# Screening crystals of space group P6_3/mmc for a target elastic constant C11

The goal was to identify which of 11 crystals of space group P6_3/mmc has an elastic constant C11 of 355.8 GPa to within 10.0 GPa. For this purpose, the elastic constant C11 was calculated with SevenNet-0 in SevenNet, one candidate after another. The table below lists the volume per atom of each candidate, as known from earlier calculations.

| candidate | volume per atom (Å³) |
|---|---|
| NaFeSn | 20.16 |
| Mn2Mo | 12.37 |
| LiTaO2 | 9.76 |
| CuInS2 | 23.40 |
| Ca3BPO3 | 16.74 |
| AlAuS2 | 20.11 |
| ZrW3C2 | 13.93 |
| CrMo2N | 12.17 |
| Zr2TaC | 17.06 |
| Ni2Mo | 12.13 |
| LaCuO2 | 18.30 |

For crystals of space group P6_3/mmc, a larger volume per atom has mostly been found alongside a lower elastic constant C11 in earlier results, which informed the order in which candidates were examined.

We began with CuInS2, for which the calculation yields 62.7 GPa.

This is below the target, so we turned to a crystal with a smaller volume per atom, namely Ni2Mo (12.13 Å³), which gives 352.9 GPa.

Its value matches the target of 355.8 GPa within the tolerance, so this is the crystal that was sought.